Finding the strain along [001] under uniaxial stress at which Ba2GeO4 (I4/mmm) reaches a given density

The problem is to find the strain along [001] under uniaxial stress at which the density of Ba2GeO4 (I4/mmm) reaches 6.676 g/cm³, within 0.005 g/cm³. Calculations with HISS in the unnamed code are used to answer it. The admissible settings for a run are -1, 0, +1 and +2 %. No other values can be treated.

We begin at 0 %, which yields 6.707 g/cm³. As the value found so far is too high and stretching a crystal usually lowers its density, the search continues with +2 %. The result at this setting is 6.637 g/cm³. Drawing a straight line through the two most recent points, we expect the target at roughly +0.9 %. The closest setting we can use is +1 %. It gives 6.673 g/cm³. This agrees with the target within the tolerance, and the search concludes.